Calculations with PBE, run in VASP, were set up to find the biaxial strain in the (001) plane at which the volume per atom of SiGe5N8 (I-4) reached 11.373 Å³, give or take 0.020 Å³. Only a fixed set of settings was available for the simulations: -2, -1, 0, +1 and +2 %.

A first calculation at 0 % yielded 11.276 Å³. The value so far was too low. Since stretching a crystal usually gives it more volume, the next run used +2 %, which gave 11.488 Å³.

A linear estimate from the last two runs put the target near +0.9 %, so the run was made at +1 %, the closest setting available. It gave 11.382 Å³. That was close enough to 11.373 Å³, and the search ended after three runs.

The following table gathers the runs described so far, from first to last.

| strain (%) | volume per atom (Å³) |
|---|---|
| 0 | 11.276 |
| 2 | 11.488 |
| 1 | 11.382 |